At which pressure does the minimum optical phonon frequency of CoNiSi4 (P4/mmm) reach 193.3 cm⁻¹, within 0.8 cm⁻¹? Calculations with LDA in CP2K answer this question. For this search, the permitted settings are 0, 1.5, 3 and 6 GPa and no others.

Starting at 0 GPa, the calculation yields 187.3 cm⁻¹. A value that is too low, from a first run at an extreme setting, leaves settings on one side only. Next in line was 1.5 GPa, which gave 189.3 cm⁻¹. At 3 GPa, beyond the last setting in the same direction, the result is 191.4 cm⁻¹. Since the last step did not go far enough, 6 GPa is tried next, giving 195.4 cm⁻¹. Although 193.3 cm⁻¹ lies between the results for 3 GPa and 6 GPa, two neighbouring settings, neither is within the tolerance, and the search stops without a match. The nearer is 3 GPa, giving 191.4 cm⁻¹. Linear interpolation between them reaches the target at about 4.4 GPa.

Listed in the following table are all runs, in the order they were made.

| pressure (GPa) | min. optical phonon at Γ (cm⁻¹) |
|---|---|
| 0 | 187.3 |
| 1.5 | 189.3 |
| 3 | 191.4 |
| 6 | 195.4 |